The question is at which share of Cd replaced by Hg the mean nearest-neighbour distance of CdSe (wurtzite) reaches 2.634 Å, within 0.001 Å. Calculations with Stillinger-Weber in LAMMPS answer it. Runs are available only at 0, 25, 50, 75 and 100 %.

The search starts at 0 %. The result is 2.620 Å. The starting setting was the most extreme one available. Its value fell short of the target. Settings on the far side do not exist, so the search moved the other way. With 50 %, the value is 2.624 Å. The last step went the right way but not far enough. The next run is at 100 %. It gives 2.634 Å. This is within the tolerance of the target, so the search stops.

The runs are summarized in the table below. They appear in the order in which they were carried out.

```json
[
  {"share replaced (%)": 0, "mean nearest-neighbour distance (Å)": 2.620},
  {"share replaced (%)": 50, "mean nearest-neighbour distance (Å)": 2.624},
  {"share replaced (%)": 100, "mean nearest-neighbour distance (Å)": 2.634}
]
```